**The pressure at which Cu5AuSn6 (P-3m1) attains a chosen lattice parameter a**

We next determine the pressure that gives Cu5AuSn6 (P-3m1) a lattice parameter a of 4.15 Å, within 0.01 Å, through a series of SevenNet-l3i5 calculations in SevenNet 0.13.0. Runs are available at 0, 2, 4 and 8 GPa and at no other settings.

Beginning at 0 GPa, we find 4.23 Å. The value so far is too high. Since pressure usually shortens the lattice parameters, the next run moved to 4 GPa, which gave 4.16 Å. This is within the tolerance of the target value, so the search ends here after two runs.